# Picking a crystal by its maximum zone-centre phonon frequency without LO shift from crystals of four elements

Among 13 crystals of four elements, which reaches a maximum zone-centre phonon frequency without LO shift of 242.4 cm⁻¹ to within 20.0 cm⁻¹? MACE 0.3.16 calculations with MACE-MPA-0, one candidate at a time, will tell. Table: volume per atom of each candidate, from earlier calculations.

```
candidate     structure  volume per atom (Å³)
HfGeSnC            P3m1                19.742
HfTi2MoSi4         Pmm2                15.380
Ba2SrRu3O9       P4/mmm                13.142
MgInAgSe3            Cm                28.416
Al2Ni2Cu3Pt3         Pm                13.501
SrMgOsO4           I4mm                12.933
FePdAs2Se2         P2_1                17.537
Mg2Cd3HgTe6          Cm                36.199
Al2GaB3P6          P3m1                15.946
Li4ZnRh2Pb          R3m                15.153
ScGaN2O8            P-4                12.623
HfSiGe2O8            Pm                 9.950
V2Mo2Si5Ge3        Amm2                13.775
```

In earlier results for crystals of four elements, volumes per atom and maximum zone-centre phonon frequencies without LO shift mostly move in opposite directions: a larger volume per atom, a lower maximum zone-centre phonon frequency without LO shift. The selection follows this trend.

We start with SrMgOsO4 and obtain 828.8 cm⁻¹.

Above the target. Next is MgInAgSe3, whose volume per atom is larger at 28.416 Å³, with a result of 264.0 cm⁻¹.

The result is above the target. We move to a larger volume per atom and take Mg2Cd3HgTe6 (36.199 Å³), which gives 234.3 cm⁻¹.

That is the crystal sought. Search complete after three runs.